At which biaxial strain in the (11-20) plane does the band gap of Al2GaInN4 (P3m1) come to 1.937 eV, to within 0.006 eV? Calculations with GLLB-SC in GPAW are used to answer this. The crystal structures had been relaxed with PBEsol before these calculations were performed. Calculations are available only at the following settings: -1, 0, +1 and +2 %.

A first calculation at 0 % returns 1.921 eV.

Being too low, this value calls for a second run, since the direction cannot be inferred from one point. At +1 % the result is 1.777 eV.

The last step moved the value away from the target, so the next run is made on the other side, at -1 %. It gives 1.937 eV.

This value meets the target of 1.937 eV within the tolerance, which concludes the search.